We search 11 crystals that contain germanium for a volume per atom of 23.730 Å³, with a tolerance of 0.400 Å³, calculating one candidate at a time with rev-vdW-DF2 in VASP 6.6.1. The mean atomic mass needs no calculation, as it is known for all candidates. It is shown in the table below.

```
candidate          mean atomic mass (u)
Ge3SnTeSe3 (Pm)                   87.64
CuGeSeS (Pmn2_1)                  61.80
GeSnSb8S14 (P2/m)                 67.26
GeSn3O6 (R3)                      52.48
Ge2Sb4Te5Se3 (Cm)                107.66
GaInGe2Te5 (P3m1)                107.53
Sc2Ge2Te5 (P3m1)                  97.02
GePb6C7 (R3m)                     99.99
Ga2Ge2Te5 (R3m)                  102.52
VGe2Bi (R3m)                     101.30
GeSn2Se3S3 (P3m1)                 71.46
```

Among crystals that contain germanium, a higher mean atomic mass has mostly gone with a larger volume per atom in earlier results. This helps us decide which candidate to try.

The search begins with GaInGe2Te5, for which the result is 28.238 Å³.

This is too high, so the next candidate should have a lower mean atomic mass: Ge3SnTeSe3, with 87.64 u. It gives 25.658 Å³.

The last two results, joined by a straight line, point to a mean atomic mass near 72.78 u. We therefore try GeSn2Se3S3 (71.46 u), the nearest remaining candidate, and obtain 23.566 Å³.

That is within the tolerance, so the search ends here after three runs.